I wanted to find which of 8 films that contain gallium has an electron affinity of 1.855 eV, within 0.010 eV, calculating the electron affinity for one candidate at a time with HSE06 in the unnamed plane-wave code. Structural relaxation was done separately, with PBE, before these runs.

Earlier calculations provide the band gap for all candidates. I list them here.

```
candidate          crystal structure    film  band gap (eV)
GaSb(110)                zinc blende  11.0 Å            1.0
GaIn3N4(010)                      Cm   8.7 Å            1.4
Sc3GaN4(100)                  I4/mmm   4.5 Å            2.5
Al3GaInAs5(11-20)                R3m   8.2 Å            1.8
Al2Ga3AsP4(11-20)                R3m   7.9 Å            2.0
GaIn4As5(100)                   Imm2   8.6 Å            1.4
Ga5As4P(11-20)                   R3m   8.1 Å            1.7
GaIn4P5(11-20)                   R3m   8.3 Å            2.0
```

Earlier results for films that contain gallium show that those with a larger band gap mostly have a smaller electron affinity. I use this to guide the choice.

1. My first calculation was for Al2Ga3AsP4(11-20). It gave 3.957 eV.
2. To bring the value down, I picked Sc3GaN4(100), with a larger band gap (2.5 eV), and got 1.861 eV.

This crystal is the one I was looking for.